This section concerns the biaxial strain in the (100) plane needed for the volume per atom of TiMo7 (Cmmm) to reach 15.146 Å³, within a tolerance of 0.030 Å³. I ran PBEsol calculations in VASP at successive settings. Calculations can be carried out only at the following settings: -3, -2, -1 and 0 %.

I began at 0 % and obtained 15.356 Å³.

Given that stretching a crystal usually gives it more volume, and that the value so far was too high, the appropriate next setting was -2 %. At this setting I found 14.984 Å³.

A straight line through the last two runs reaches the target at about -1.1 %. The nearest available setting is -1 %, which gave 15.163 Å³.

This lies within the tolerance around the target of 15.146 Å³, so I ended the search after three runs.

The table below lists all the runs described above in the order in which I carried them out.

```
strain (%)  volume per atom (Å³)
0                         15.356
-2                        14.984
-1                        15.163
```